For SrSnO3 (R-3), we look for the strain along [0001] under uniaxial stress that gives a volume per atom of 15.24 Å³ (within 0.01 Å³). Calculations with MACE-MPA-0 in MACE will tell us. Our choice is limited to -3, -2, -1 and 0 %. Any other setting is outside what we can compute.

We start at −2 %. The result is 15.05 Å³.

So far the value is too low. Since stretching a crystal usually gives it more volume, the search moves to 0 %. That run gives 15.24 Å³.

This is close enough. At 0 % we get 15.24 Å³, which meets the target. We needed two runs.